### Finding the biaxial strain in the (0001) plane at which CuPt (R-3m) reaches a chosen strain normal to the plane

For CuPt (R-3m), the question is what biaxial strain in the (0001) plane gives a strain normal to the plane of 0.415 %, within 0.080 %. Runs at different settings were calculated in UPET with PET-OMAD-S. No settings other than -1, -0.5, +0.5 and +1 % can be used in the calculations.

The value at +0.5 %, the first setting tried, is -0.424 %. The current result is too low. From physics it is known that a crystal that is stretched in a plane usually gets thinner across it. Following this, the next run used -0.5 % and gave 0.427 %. This is within the tolerance of the target, so the search ends here.